Using PBE in VASP, I look for the strain along [001] under uniaxial stress at which the band gap of ScInN2 (C2/m) equals 1.04 eV, within 0.01 eV. For this exercise, runs are possible at -0.8, 0, +0.8 and +1.6 % only.

At +0.8 %, the first result is 1.09 eV. The value is above the target. With a single run I cannot tell the direction, so I try +1.6 % next and get 1.04 eV. That is close enough to 1.04 eV, and the search ends.